## Finding a wanted volume per atom among crystals of space group R32

The search covers 10 crystals of space group R32 for a volume per atom of 13.1 Å³, within 0.4 Å³. Each candidate is run separately with PBEsol in GPAW.

Already known for all candidates is the mean atomic mass:

| candidate | mean atomic mass (u) |
|---|---|
| SiPbO3 | 56.66 |
| Ta3Nb3Pb2 | 154.50 |
| YAlO3 | 32.78 |
| CaHfAl2O6 | 36.85 |
| GeO2 | 34.88 |
| CaZrCo2O6 | 34.52 |
| CdSnO3 | 55.82 |
| GaInSe3 | 84.29 |
| LaTi2BiO6 | 53.96 |
| TaNb5C6 | 59.80 |

For crystals of space group R32, earlier results suggest that the volume per atom is mostly larger where the mean atomic mass is higher, so the choice follows the mean atomic mass. The search starts with CaZrCo2O6, which gives 9.6 Å³. The result is too low. Next comes SiPbO3, whose mean atomic mass is higher (56.66 u). It gives 11.7 Å³. The linear estimate from the last two results is a mean atomic mass of about 71.42 u. The closest remaining candidate is TaNb5C6, at 59.80 u: 12.9 Å³. The result for TaNb5C6, 12.9 Å³, lies close enough to 13.1 Å³. This took three runs.